How the biaxial strain in its plane sets the film height of GeSb2S4 (single layer)

Using PBEsol in Quantum ESPRESSO 7.5, we will search for the biaxial strain in its plane at which the film height of GeSb2S4 (single layer) comes to 9.697 Å, allowing a deviation of 0.010 Å. Before you choose, check which settings are available. The calculations exist only for -1, -0.5, 0, +0.5 and +1 %.

The first calculation, at 0 %, gives 9.820 Å. Since the result is too high and a single run cannot show the direction, we try +1 % next, which gives 9.703 Å. That is within the tolerance of the target, so the search is finished.